This section determines, by calculation with PET-OMat-S in UPET, the biaxial strain in the (0001) plane that gives SiC (wurtzite) a strain normal to the plane of −0.10 % to within 0.02 %. At settings other than -1.5, -0.75, +0.75 and +1.5 %, no runs could be done.

The calculation at −0.75 % serves as a starting point and gives 0.11 %.

It is known that a crystal that is stretched in a plane usually gets thinner across it. With the current value too high, the search therefore moves to +0.75 %, where the result is −0.11 %.

This lies within the tolerance, and the search ends after two runs.

By interpolation between the runs, the setting that gives exactly −0.10 % is about +0.682 %.